Among 9 crystals of space group Cm that contain oxygen, I wanted one with a Young's modulus of 160 GPa, to within 5 GPa. The Young's modulus was calculated with MACE-MPA-0 in MACE for one candidate at a time. Earlier calculations already give the volume per atom for all candidates. Here they are:

```
candidate,volume per atom (Å³)
MgZn2HgO4,13.672
Sc2SiGeO7,12.348
Mg2Al3InO8,10.747
CuSn5O6,19.843
Lu2NbAlO7,14.392
Bi3SbPClO4,20.084
YAs3O8,11.547
Lu2ScNbO7,15.507
LaBi3O8,15.479
```

For crystals of space group Cm that contain oxygen, earlier results point to a pattern: a larger volume per atom usually comes with a lower Young's modulus. That is what I went by here. I began with Lu2NbAlO7 and got 127 GPa. Too low. I moved to Sc2SiGeO7, whose volume per atom is smaller at 12.348 Å³, and got 158 GPa. That is close enough to 160 GPa, so the search ends with this crystal.